A screen of crystals of space group P6/mmm that contain fluorine for a target volume per atom

The target is a volume per atom of 10.95 Å³, within 1.00 Å³. The candidates are 15 crystals of space group P6/mmm that contain fluorine. One candidate at a time is calculated with PBE in VASP 6.6.1.

The candidates and their known mean atomic masses are listed below.

```
candidate  mean atomic mass (u)
Zn2BF                     40.14
Ge4F                      61.90
K2F                       32.40
AlClF2                    25.11
NaWF3                     52.76
Si2NF2                    21.63
Cs3LaF2                   95.94
Si2F                      25.06
Lu3F2                    112.58
Y3Zr2F                    78.03
YGaF4                     39.10
TiCuF4                    31.23
WS2F                      66.74
SiC2F                     17.78
V3Se4F                    60.96
```

For crystals of space group P6/mmm that contain fluorine, the mean atomic mass and the volume per atom tend to rise together. A higher mean atomic mass usually means a larger volume per atom. The search uses this pattern. First, YGaF4 is calculated. It gives 13.57 Å³. This is above the target. The next candidate should have a lower mean atomic mass. The choice is K2F (32.40 u), which gives 35.93 Å³. The step to K2F went the wrong way. The rule of thumb does not always hold. The mean atomic mass is one factor among others. A result that high called for a lower mean atomic mass. The next candidate, Si2NF2, with a mean atomic mass of 21.63 u, gave 18.85 Å³. The target is lower. Hence SiC2F is tried, whose mean atomic mass is lower at 17.78 u. Its value is 10.34 Å³. This is the crystal sought. The search stops after four runs.